### Which pressure yields the wanted mean nearest-neighbour distance in KIn2AgSe4 (I-4)

The goal is the pressure at which KIn2AgSe4 (I-4) has a mean nearest-neighbour distance of 2.629 Å, to within 0.004 Å. Each run uses PBE in VASP. The available settings are 0, 2, 4 and 8 GPa. No others can be computed.

The first run, at 0 GPa, gives 2.710 Å. So far the result is too high. We know that pressure usually brings the atoms closer together. That points to 2 GPa, which gives 2.680 Å. A linear estimate from the last two points gives about 5.4 GPa. We run the closest available setting, 4 GPa, and get 2.664 Å. Assuming a straight line through the last two runs, the target falls at about 8.4 GPa. The nearest setting, 8 GPa, gives 2.630 Å. This is within the tolerance. The search ends.